Candidate search for a given transverse speed of sound among crystals that contain molybdenum

Which of 12 crystals that contain molybdenum has a transverse speed of sound of 3.8 km/s, within 0.1 km/s? The transverse speed of sound is calculated with PET-OMat-S in UPET 0.3.1 for one candidate at a time. Previously calculated volumes per atom of the candidates are as follows.

| candidate | volume per atom (Å³) |
|---|---|
| Ti5MoC6 (C2/m) | 10.17 |
| TiNb2MoN4 (P3m1) | 10.52 |
| TaWMo2P4 (Amm2) | 14.89 |
| TaMoCN (Pmm2) | 10.72 |
| TiNbMo2O10 (P4mm) | 14.58 |
| TiCr2Mo (Heusler) | 13.67 |
| TiMn2Mo (Heusler) | 13.14 |
| MoTeO6 (P4/mmm) | 13.90 |
| ZrTi2MoC4 (C2/m) | 10.86 |
| MoN (P6_3/mmc) | 10.09 |
| NbMo2Ge6 (C222) | 15.80 |
| Ti2AlMo (P4/mmm) | 16.20 |

The choice relies on earlier results for crystals that contain molybdenum: where the volume per atom is larger, the transverse speed of sound is mostly lower.

First candidate: ZrTi2MoC4. Its transverse speed of sound is 5.2 km/s. A candidate with a larger volume per atom should bring the value down. The next one is MoTeO6, whose volume per atom is 13.90 Å³, and it gives 5.3 km/s. The value for MoTeO6 departs from the target, against expectation from volume per atom. Other factors matter. The search continues. A candidate with a larger volume per atom should bring the value down. The next one is NbMo2Ge6, whose volume per atom is 15.80 Å³, and it gives 3.3 km/s. A straight line through the last two results puts the target at a volume per atom of about 15.33 Å³. Nearest among those left: TaWMo2P4 (14.89 Å³), giving 3.8 km/s. This crystal is the one sought. Search complete.